## Which share of O replaced by F gives RuWO5 (Amm2) the wanted lattice parameter a

Question: at which share of O replaced by F does the lattice parameter a of RuWO5 (Amm2) reach 3.7137 Å, within 0.0003 Å? Calculations with PET-MAD-S 1.6 in UPET answer it. Runs are available only at 0, 5, 10 and 20 %.

Starting at 5 % gives 3.7144 Å. This is above the target. To find the direction, a second run is made at 10 %. It gives 3.7127 Å. No setting meets the target. The target of 3.7137 Å lies between the results for 5 % and 10 %, but neither is within the tolerance. The closest is 5 %, with 3.7144 Å. A straight line between the two results reaches 3.7137 Å at about 7.1 %.